### Crystals that contain cobalt: locating a target formation energy

This entry seeks, among 10 crystals that contain cobalt, one with a formation energy of -1.823 eV/atom, within 0.080 eV/atom. The formation energy is calculated for one candidate at a time with PBE+U in VASP.

Below, the candidates appear with their mean atomic mass, which is known in advance.

```
candidate     structure  mean atomic mass (u)
BaCo2Sb2O7           C2                 50.89
GdFeCo3B         P6/mmm                 66.78
Co2NiAs2O8       P2_1/c                 34.95
K2CoSiO4             Pc                 28.65
MgMn2Co2O8         Imm2                 29.23
Ba2Sr2Co3F14      P-62m                 42.51
GdIn4Co9         I4/mcm                 81.92
SrCo3Ir4O12        Im-3                 61.26
CrCoAg2F7          Imma                 41.79
K14Co2O9            P-3                 32.37
```

In earlier results for crystals that contain cobalt, crystals whose mean atomic mass is higher mostly had a higher formation energy. The search follows this rule within the family.

GdFeCo3B comes first. Its formation energy is -0.295 eV/atom.

Since the result exceeds the target, CrCoAg2F7 follows, its mean atomic mass being lower at 41.79 u. The result is -2.209 eV/atom.

The last two points, taken on a straight line, suggest a mean atomic mass of about 46.83 u. The best remaining match is BaCo2Sb2O7, with 50.89 u, and its result is -1.837 eV/atom.

The search ends here, since this crystal meets the target of -1.823 eV/atom.